**Progress on matching a set volume per atom among crystals of space group P2/m that contain tin**

Using r2SCAN in the unnamed code, we searched among 11 crystals of space group P2/m that contain tin for one whose volume per atom is 22.81 Å³, allowing a deviation of 0.80 Å³, and calculated the candidates one by one.

The table below gives the mean atomic mass of each candidate, which was known before the search began.

| candidate | mean atomic mass (u) |
|---|---|
| SiSn3O8 | 42.68 |
| BeSnPb2Te4 | 131.57 |
| Ni2CuPdSn4 | 95.27 |
| Si3SnO8 | 27.58 |
| Ni2CuAuSn4 | 106.59 |
| In2Ag9Sn | 109.93 |
| HgSnPb2S4 | 107.74 |
| NaLiSn4As4 | 80.45 |
| Si2GeSnO8 | 31.29 |
| CaCuAuSn2 | 107.60 |
| MgSnPb2Te4 | 133.48 |

The selection was guided by the trend seen earlier for crystals of space group P2/m that contain tin, in which a higher mean atomic mass mostly comes with a larger volume per atom.

We began with MgSnPb2Te4 and obtained a volume per atom of 32.12 Å³.

Since the value lay above the target, the next candidate was Ni2CuPdSn4, which has a lower mean atomic mass of 95.27 u, and its calculation returned 18.17 Å³.

Following a straight line through the previous two results, we looked for a mean atomic mass near 107.98 u. The best match left was HgSnPb2S4, with 107.74 u, and it gave 24.61 Å³.

The last two results, joined by a straight line, suggest a mean atomic mass of about 104.25 u. The nearest remaining candidate is Ni2CuAuSn4 (106.59 u), for which we found 18.70 Å³.

That was lower than wanted, so the search continued with CaCuAuSn2, which has a higher mean atomic mass at 107.60 u. Its result was 22.87 Å³.

This is the crystal that was sought, so the search ended here after five runs.